Finding a prescribed surface energy within films that contain molybdenum

The task is to find, among 12 films that contain molybdenum, a crystal whose surface energy is 1.85 J/m², with a tolerance of 0.06 J/m². Each candidate is calculated in turn using PBEsol in VASP 6.6.1. Each candidate's mean nearest-neighbour distance, known from earlier work of this kind, is given in the table that follows.

```
candidate       crystal structure    film  mean nearest-neighbour distance (Å)
FeMo2(11-20)            CdI2 type  10.9 Å                               2.5754
Co3Mo(111)             Cu3Au type   6.1 Å                               2.4611
TaWMo2(110)               Heusler   4.5 Å                               2.5835
RuMoN2(11-20)            P6_3/mmc   4.3 Å                               2.0250
RuMo(11-20)               WC type   8.2 Å                               2.5671
WMo2Si6(001)                 Immm   4.8 Å                               2.5372
MoO2(100)                P4_2/mnm   4.6 Å                               1.8933
W3Mo4(110)                   C2/m   8.6 Å                               2.5999
W2Mo3(100)                   C2/m  12.8 Å                               2.6160
LiMoO2(11-20)                R-3m   6.9 Å                               2.0142
WMoSi4(110)                  Cmme   5.9 Å                               2.4249
TiMoSi3Ge(100)                 C2   6.2 Å                               2.5255
```

Earlier results for films that contain molybdenum show that those with a larger mean nearest-neighbour distance mostly have a higher surface energy. This guides the choice of the next candidate.

The first candidate is W3Mo4(110), whose surface energy comes out as 3.49 J/m². Since the value exceeds the target, the next candidate should have a smaller mean nearest-neighbour distance. This is MoO2(100), at 1.8933 Å, which yields 1.34 J/m². From the last two results, a straight line suggests a mean nearest-neighbour distance of about 2.0609 Å. The remaining candidate closest to this is RuMoN2(11-20) (2.0250 Å), giving 2.20 J/m². Assuming a straight line through the last two results gives an estimated mean nearest-neighbour distance of 1.9714 Å. Of the candidates still open, LiMoO2(11-20), with 2.0142 Å, is closest. It gives 1.86 J/m². This crystal is therefore the one we were looking for, and no further candidates need checking.